**Finding the share of Ru replaced by Co at which AlRu (CsCl type) reaches a chosen volume per atom**

The aim here is to find the share of Ru replaced by Co at which the volume per atom of AlRu (CsCl type) reaches 12.688 Å³, within 0.100 Å³. This is done with calculations using PET-OMAD-S in UPET. It should be kept in mind that runs are possible only at 0, 25, 50, 75 and 100 %.

At 50 %, the first calculation gives 12.268 Å³. The value is below the target. Since a single run does not show the direction, a second run at 0 % is needed, and it gives 13.154 Å³. Following a straight line through the last two points, the target should be reached at about 26 %. At 25 %, the closest setting available, the result is 12.728 Å³. Since this lies within the tolerance, no further runs are needed.